Here's the question. At what shear strain between [001] and [110] does the lattice thermal conductivity at 300 K of MgF2 (rutile) reach 21.12 W/(m K), within 0.05 W/(m K)? We answer it with PET-MAD-S 1.6 calculations in UPET 0.3.1. Runs are possible at 0, +1.5, +3 and +4.5 %. That's the full list.

The first run is at +1.5 %, and it gives 21.92 W/(m K).

We're above the target. Which way to move? One run can't say. So we try +4.5 %, and get 21.15 W/(m K).

This one is within the tolerance. So we are finished. It took two runs.